The share of Cd replaced by Hg at which ZnCd4Te5 (Cm) reaches a given lattice parameter b

The task here is to find the share of Cd replaced by Hg at which the lattice parameter b of ZnCd4Te5 (Cm) comes to 7.8562 Å, within 0.0010 Å. We answer it by calculation with PBEsol in VASP 6.6.1. Calculations are available only at the following settings: 0, 25, 62.5, 87.5 and 100 %.

The search starts at 25 %, where the calculation gives 7.8446 Å.

The value is too low. Since one run alone does not show which way to go, we make a second at 87.5 %, which gives 7.8604 Å.

A linear estimate from the last two runs places the target near 71 %. We take the nearest available setting, 62.5 %, and obtain 7.8565 Å.

With this result inside the tolerance, the search is complete. It took three runs.